**Searching crystals that contain gallium for a target minimum direct gap**

The aim is to find, among 10 crystals that contain gallium, one with a minimum direct gap of 1.596 eV to within 0.040 eV. I compute the minimum direct gap for one candidate at a time using PBEsol+D3(BJ) in GPAW 26.7.0. For the crystal structures, I relied on a prior relaxation performed with PBE.

The following table lists the mean atomic mass of all candidates, which is known beforehand.

| candidate | mean atomic mass (u) |
|---|---|
| AlGa5N6 (Cm) | 38.30 |
| AlGa3As2P2 (Amm2) | 55.99 |
| GaN (zinc blende) | 41.87 |
| Al2Ga3As3P2 (Imm2) | 54.98 |
| Ga2InP3 (P6_3mc) | 57.86 |
| GaP (wurtzite) | 50.35 |
| MgGa4CdO8 (F-43m) | 38.83 |
| Al4GaP5 (I-4) | 33.25 |
| Ga5InP6 (Cm) | 54.11 |
| Mg2Ga2O5 (P2_1/m) | 29.78 |

In earlier results for crystals that contain gallium, candidates with a higher mean atomic mass mostly showed a smaller minimum direct gap. I choose the next candidate accordingly. A first calculation for GaP yields 1.267 eV. Since the value is too low, the next candidate should have a lower mean atomic mass. I take MgGa4CdO8 (38.83 u), which yields 2.074 eV. The value lies above the target, so I select GaN, with a higher mean atomic mass of 41.87 u. I find 1.577 eV. I therefore take this crystal as the one I was looking for, since its result meets the target within the tolerance. In total I made three runs.